The aim is to find the biaxial strain in the (111) plane for which Ge3N4 (I-43d) has a volume per atom of 11.55 Å³, with a tolerance of 0.03 Å³. Each run is a calculation with PET-OMAD-S in UPET 0.3.1. Keep in mind that runs exist for -1.5, -0.75, 0, +0.75 and +1.5 % only.

We start at 0 %, which gives 11.28 Å³.

The value so far is too low. Since stretching a crystal usually gives it more volume, the next run moves to +1.5 %, which gives 11.54 Å³. That is close enough to the target of 11.55 Å³, and the search ends after two runs.